Here the task is to tune the biaxial strain in the (001) plane until the density of PbTe (rock salt) is 8.391 g/cm³, within 0.020 g/cm³. The runs are done with PBEsol in VASP. The available runs cover -1, -0.5, 0, +0.5 and +1 %, and no other settings.

The first run, at 0 %, gives 8.312 g/cm³. We move to -1 %, since the value so far is too low and stretching a crystal usually lowers its density. This run gives 8.475 g/cm³. Drawing a straight line through the last two results, we expect the target at about -0.48 %. We run at the closest available setting, -0.5 %, and get 8.393 g/cm³. We are within the tolerance now, so the search stops here after three runs.